Among 9 crystals that contain manganese, a crystal with a maximum zone-centre phonon frequency without LO shift of 1449 cm⁻¹ is sought, within a tolerance of 10 cm⁻¹. Each candidate is calculated in turn, with PET-OMat-S in UPET. The mean nearest-neighbour distance of each candidate is known from earlier calculations and is listed below.

```
candidate  structure  mean nearest-neighbour distance (Å)
Mn3ZnTe4       P-43m                               2.7190
BaSrMn2O6      Fm-3m                               2.1389
KMnCO3F        P-6m2                               1.7369
MnAgPtGe       F-43m                               2.7524
Mn2SeS          R-3m                               2.5657
ScMn2BiO6         R3                               2.0435
Mn3CoSi4          R3                               2.2855
Mn2Fe3          C2/m                               2.4213
Y2MnNiPb2      P-4m2                               2.8880
```

For crystals that contain manganese, previous results indicate that the maximum zone-centre phonon frequency without LO shift is mostly lower when the mean nearest-neighbour distance is larger. This is used to order the candidates. The first calculation, for Mn2SeS, yielded 234 cm⁻¹. As the value is too low, the search moved to a smaller mean nearest-neighbour distance, choosing KMnCO3F (1.7369 Å). The calculation gave 1449 cm⁻¹. The result matches the target of 1449 cm⁻¹, so this is the crystal that was looked for. The search took two runs.